## Using biaxial strain in the (0001) plane to steer AlGa5N6 (P3m1) toward a chosen density

This search concerns AlGa5N6 (P3m1): which biaxial strain in the (0001) plane gives a density of 5.620 g/cm³, within 0.010 g/cm³? Each run is a PET-OMAD-S calculation in UPET 0.3.1. Only the settings 0, +0.8, +1.6 and +2.4 % are available, so the search is limited to these values.

Run one is at 0 %. It gives 5.664 g/cm³. So far the result is too high. We know that stretching a crystal usually lowers its density, so the next run uses +1.6 %. It gives 5.529 g/cm³.

From the last two runs, a linear estimate points to +0.52 %. Rounding to the nearest available setting, we run at +0.8 % and obtain 5.596 g/cm³. We end the search without a match. The neighbouring settings 0 % and +0.8 % bracket the target of 5.620 g/cm³, yet both miss the tolerance. +0.8 % comes closest, giving 5.596 g/cm³, and a linear estimate puts the target at about +0.52 %.

Here is every run from the steps above, listed in the order we made them.

\begin{tabular}{lr}
\hline
strain (\%) & density (g/cm³) \\
\hline
0 & 5.664 \\
1.6 & 5.529 \\
0.8 & 5.596 \\
\hline
\end{tabular}